This entry seeks the biaxial strain in the (0001) plane at which ZnCdHgS3 (P3m1) has a density of 5.436 g/cm³. A deviation of 0.010 g/cm³ is accepted. The runs use PET-MAD-S 1.6 in UPET. The permitted settings are -2, -1, 0, +1 and +2 %. Runs at other settings are not possible.

The first run, at -1 %, gives 5.628 g/cm³. It is known that stretching a crystal usually lowers its density. The value reached so far is too high. The next run therefore uses 0 %. Its result is 5.561 g/cm³. The last two runs define a straight line. It meets the target at about +1.9 %. At +2 %, the nearest setting, the value is 5.432 g/cm³. The result matches the target of 5.436 g/cm³ within the tolerance. The search stops after three runs.